## TaO2F (P4_2/mmc): reaching a target density by varying the biaxial strain in the (001) plane

This entry searches for the biaxial strain in the (001) plane at which TaO2F (P4_2/mmc) has a density of 6.30 g/cm³, within 0.04 g/cm³. All runs use PBE in CP2K. Runs are available only at -3, -1.5, 0, +1.5 and +3 %.

First run: −3 %, giving 6.79 g/cm³. The value so far is too high. Since stretching a crystal usually lowers its density, the next setting is 0 %. It gives 6.41 g/cm³. A straight line through the two latest runs meets the target at about +0.9 %. At +1.5 %, the nearest setting, the run gives 6.23 g/cm³. Neither 0 % nor +1.5 % gives a result within the tolerance, though 6.30 g/cm³ lies between the two. The best available is +1.5 %, which gives 6.23 g/cm³. Interpolating linearly gives about +0.9 % for the target.